### Finding the strain along [100] under uniaxial stress that gives Ga4Sb2AsP (Pm) a wanted transverse strain

Question: at what strain along [100] under uniaxial stress is the transverse strain of Ga4Sb2AsP (Pm) equal to -0.7 %, within 0.1 %? Method: PBE calculations with VASP. The choice is limited to -2.4, -1.2, +1.2 and +2.4 %, the only settings at which runs can be made.

At -2.4 %, the first result is 0.8 %. The value is too high. Since a crystal that is stretched in one direction usually shrinks across it, the next setting to try is -1.2 %, which gives 0.4 %. A straight line through the last two runs reaches the target at about +2.1 %. The nearest available setting is +2.4 %, which gives -0.7 %. This is within the tolerance, so the search stops here.